Using PBE in the unnamed plane-wave code, we calculate the formation energy of 12 crystals of four elements one by one until a value of -0.67 eV/atom, within 0.10 eV/atom, is found.

The candidates and their known mean atomic mass are as follows.

| candidate | structure | mean atomic mass (u) |
|---|---|---|
| Y2TaNbO8 | P1 | 48.30 |
| LuAlGa2O6 | R3 | 43.74 |
| GaB5Sb2As4 | Cm | 55.58 |
| Sc6Al2CN | Fm-3m | 34.97 |
| Hf4Ta3VSi8 | Pmm2 | 95.78 |
| TaNb3Sb2As2 | Cm | 106.63 |
| Ti8Mn4Be3Os | Pm-3m | 51.25 |
| TiAl2CoNi2 | Amm2 | 46.36 |
| GdSc4In3O12 | P3m1 | 43.68 |
| Zn3HgSeS3 | P3m1 | 71.49 |
| SrSc4PbO8 | Amm2 | 43.05 |
| Ba4FeNiO8 | Pc | 56.56 |

Among crystals of four elements, a higher mean atomic mass mostly goes with a higher formation energy, according to earlier results. The search uses this trend.

TaNb3Sb2As2 is calculated first and gives a formation energy of -0.37 eV/atom. This is above the target, so a crystal with a lower mean atomic mass is next: Hf4Ta3VSi8, with 95.78 u. It gives -0.34 eV/atom. The result for Hf4Ta3VSi8 moved away from the target, against the rule of thumb, so the mean atomic mass is not the only factor. The search continues. Since the result exceeds the target, the next candidate has a lower mean atomic mass. This is Ba4FeNiO8 (56.56 u), which gives -2.02 eV/atom. Being below the target, the result calls for a higher mean atomic mass. The next candidate, Zn3HgSeS3 at 71.49 u, gives -0.60 eV/atom. This crystal is therefore the one sought, found after four runs.